I want to find which of 12 crystals of space group P-6m2 that contain sulfur has a density of 9.070 g/cm³, within 0.100 g/cm³. I calculate the density for one candidate at a time with rev-vdW-DF2 in Quantum ESPRESSO.

I list the known mean atomic mass of every candidate here:

| candidate | mean atomic mass (u) |
|---|---|
| NbReSe2S2 | 83.5 |
| HfMoPb2S4 | 102.1 |
| Ga2SeSO | 53.3 |
| TaMoS4 | 67.5 |
| CdHgS2 | 94.3 |
| NbMo3S8 | 53.1 |
| ReTeS | 115.3 |
| TiReS4 | 60.4 |
| Re2SeS3 | 91.3 |
| CdPbSeS | 107.7 |
| HfWTe2S2 | 113.6 |
| ReW2MoS8 | 75.5 |

Previous results for crystals of space group P-6m2 that contain sulfur link a higher mean atomic mass with a higher density in most cases, and I choose the next candidate with that in mind. The first candidate is NbMo3S8, and its density comes out as 4.831 g/cm³. The result is below the target, so I picked ReTeS, with a higher mean atomic mass of 115.3 u. Result: 9.050 g/cm³. Good enough: this crystal meets the target, and it took two runs.